Here we search for an effective hole mass of 0.10 mₑ, within 0.01 mₑ, among 10 crystals that contain aluminium. Candidates are calculated one at a time with r2SCAN+D3(BJ) in VASP. The atomic positions and cell shapes were relaxed with PBEsol first.

We start from the band gap of each candidate, which earlier calculations provide. The values are collected below.

```
candidate,band gap (eV)
AlInSbP (P3m1),0.45
AlBAsN (Pmc2_1),0.44
Al2GaInO6 (Cm),3.41
Al4In6SbAs8P (P1),0.94
Al5As4P (R3m),1.73
Al2GaSb2As (Imm2),0.85
Al3AsP2 (P3m1),1.68
AlGa4Sb5 (I-4),0.77
Al2GaInSe6 (R3),0.78
AlGaInN3 (Imm2),1.60
```

To choose the next candidate, we use a trend seen in earlier results for crystals that contain aluminium: those with a larger band gap mostly have a larger effective hole mass.

1. For Al5As4P, our first candidate, the calculation gives 0.31 mₑ.
2. Too high. Next is AlGaInN3, whose band gap is smaller, at 1.60 eV. Its result is 0.42 mₑ.
3. Unexpectedly, AlGaInN3 lands further from the target than before. The band gap alone does not decide the result. We keep searching. Since we are above the target, we move to a smaller band gap and try Al4In6SbAs8P, with a band gap of 0.94 eV. This gives 0.17 mₑ.
4. A linear estimate gives a band gap of about 0.76 eV for the target. The nearest remaining candidate is AlGa4Sb5 (0.77 eV), which gives 0.10 mₑ.

The result is within the tolerance, and this crystal is the one the search was after.